# Finding the biaxial strain in the (001) plane that gives TaSF2 (P4/mmm) a target density

At which biaxial strain in the (001) plane does the density of TaSF2 (P4/mmm) come to 5.714 g/cm³, within 0.020 g/cm³? To answer this, LDA calculations are run in Quantum ESPRESSO at several settings. Only the settings -1, 0, +1 and +2 % can be computed.

The first run, at 0 %, gives 5.596 g/cm³. The next setting follows from the fact that stretching a crystal usually lowers its density. Since the value so far is too low, the run is made at -1 %, and the result is 5.703 g/cm³. This value matches 5.714 g/cm³ within the tolerance, which ends the search.